Screening crystals of space group I422 for a target minimum direct gap

Target: a minimum direct gap of 7.32 eV, within 0.06 eV. Candidates: 8 crystals of space group I422. Method: r2SCAN in VASP, one candidate at a time. Each candidate's mean atomic mass is already known. It is listed below.

| candidate | mean atomic mass (u) |
|---|---|
| NaLiSn4Cl10 | 53.7 |
| GaIn3Te4 | 115.6 |
| KLiSn4Cl10 | 54.7 |
| Sr2Hf2TeO5 | 74.0 |
| CsLiSn4Cl10 | 60.6 |
| KLiSn4Br10 | 82.5 |
| CsKH2F4 | 31.3 |
| KLiSn4I10 | 111.9 |

The search relies on a rule for crystals of space group I422. From earlier results, those with a higher mean atomic mass mostly show a smaller minimum direct gap.

First we calculate NaLiSn4Cl10. The minimum direct gap is 3.25 eV. The result is below the target. Next is CsKH2F4, whose mean atomic mass is lower, at 31.3 u. It gives 7.29 eV. CsKH2F4 gives 7.29 eV and meets the target. It took two runs in all.